### Substitution energy among gold-doped crystals

We looked for a crystal among 9 gold-doped crystals whose substitution energy is −0.6 eV, with a tolerance of 0.1 eV. Each candidate was calculated in turn with PBEsol in VASP.

From earlier calculations we already know the distance to the site's neighbours for every candidate. These values are shown here:

| candidate | crystal structure | defect | mean distance to neighbours (Å) |
|---|---|---|---|
| CdSnSb2 | I-42d | Au-doped, +0.75% biaxial strain in the (001) plane, cell of 32 atoms | 2.67 |
| PdSe2 | Pa-3 | Au-doped, cell of 24 atoms | 2.68 |
| NbCo2 | cubic Laves | Au-doped, cell of 24 atoms | 2.47 |
| NiF2 | P4_2/mnm | Au-doped, cell of 24 atoms | 2.21 |
| TiAg | P4/nmm | Au-doped, cell of 32 atoms | 2.88 |
| In2CdSe4 | P-42m | Au-doped, cell of 28 atoms | 2.56 |
| Li6ZnCd | R-3m | Au-doped, cell of 32 atoms | 2.89 |
| FeNi6Pt | Fm-3m | Au-doped, cell of 32 atoms | 2.53 |
| Al6NiPt3 | P3m1 | Au-doped, cell of 30 atoms | 2.74 |

Previous results for gold-doped crystals suggest that the distance to the site's neighbours and the substitution energy tend to move in opposite directions: a larger distance to the site's neighbours mostly means a lower substitution energy. We let this guide our choice.

For Au-doped Li6ZnCd, our first candidate, we get a substitution energy of −1.3 eV. Since this is too low, the next candidate should have a smaller distance to the site's neighbours. We chose Au-doped Al6NiPt3 (2.74 Å) and got 1.3 eV. A linear estimate based on the last two results gives a distance to the site's neighbours of about 2.85 Å. Of the remaining crystals, Au-doped TiAg is closest at 2.88 Å, and its result is −0.6 eV. This crystal fits the target of −0.6 eV, and the search ends after three runs.